Finding the pressure that gives ZrO2 (P4_2/nmc) a wanted lattice parameter a

Question: what pressure gives ZrO2 (P4_2/nmc) a lattice parameter a of 3.6127 Å, within 0.0020 Å? Runs at several settings with PBE in VASP answer it. Possible runs are restricted to the settings 0, 2, 4 and 6 GPa.

Run 1 is at 0 GPa. It gives 3.6228 Å. Current value: too high. Because pressure usually shortens the lattice parameters, the search moves toward 4 GPa. Result: 3.6020 Å. Drawing a straight line through the last two points puts the target near 1.9 GPa. We run at 2 GPa, the closest setting, and get 3.6121 Å. That is close enough to the target 3.6127 Å, and the search ends after three runs.